Using HSE06 in VASP 6.6.1, the ionisation energy of 10 films with (001) faces is calculated one at a time until one comes to 6.454 eV, within 0.100 eV. Before these calculations, the structures had been relaxed with PBE.

Earlier calculations give the band gap for every candidate, as follows:

```
candidate     crystal structure                    film  band gap (eV)
OsS2(001)                  Pa-3                  11.3 Å           1.16
HfSi2O6(001)                  –  8 Å, Hf at the surface           2.15
SrO(001)              rock salt                   7.8 Å           3.34
CsI3(001)                  Pnma                  15.7 Å           2.83
Si2GeN4(001)             P2_1/m                  13.6 Å           2.64
HfTiO4(001)                P2/c                   5.1 Å           4.46
Cs2CdF4(001)             I4/mmm                   7.4 Å           5.74
MgO(001)              rock salt                  17.0 Å           4.98
Ba2TiO4(001)             I4/mmm                  13.5 Å           3.17
CsGaS2(001)                C2/c                  11.0 Å           3.68
```

The choice was guided by earlier results for films with (001) faces, where those with a larger band gap mostly had a higher ionisation energy. First came OsS2(001). Its ionisation energy came out at 5.537 eV. The result lies below the target. The next candidate was HfSi2O6(001), with a larger band gap of 2.15 eV, and it gave 3.593 eV. The result for HfSi2O6(001) did not follow the rule of thumb and moved away from the target. The band gap is clearly not the only thing that matters, so I kept going. Since the result is below the target, I moved to a larger band gap and took MgO(001) (4.98 eV), which gave 6.396 eV. That matches the target of 6.454 eV within the tolerance, so this is the crystal I was looking for. It took three runs to find it.